### Finding the biaxial strain in the (0001) plane at which NaLiS2 (P6_3/mmc) reaches a target band gap

The question is at which biaxial strain in the (0001) plane the band gap of NaLiS2 (P6_3/mmc) reaches 0.58 eV, within 0.02 eV. This can be answered with calculations using WC in SIESTA 5.4.2. The set of settings is fixed at -3, -1.5, 0, +1.5 and +3 %, and runs outside that set are not possible.

At 0 % the result is 0.84 eV. That is too high, and from one run alone it is not clear which way to go, so a second run is made at -1.5 %. It gives 0.72 eV.

A straight line through the last two runs reaches the target at about -3.2 %. The nearest available setting is -3 %, which gives 0.59 eV. That falls within the tolerance around the target, which ends the search.